The following question is considered: at which shear strain between [110] and [001] is a mean nearest-neighbour distance of 1.6224 Å obtained for AlB3N4 (P-43m), within 0.0010 Å? It is answered by calculations with MACE-MPA-0 in MACE. The settings open to calculation are restricted to 0, +1.12, +2.25 and +3.38 %.

The search is begun at 0 %, where 1.6440 Å is obtained. A value that is too high was obtained in the first run, which used the end point of the range of settings. The remaining settings all lie on one side of it, and +1.12 % is taken next. It gives 1.6367 Å.

A straight line through the last two runs reaches the target at about +3.3 %. The nearest available setting is +3.38 %, which gives 1.6226 Å. This value lies within the tolerance of the target, so the search is concluded after three runs.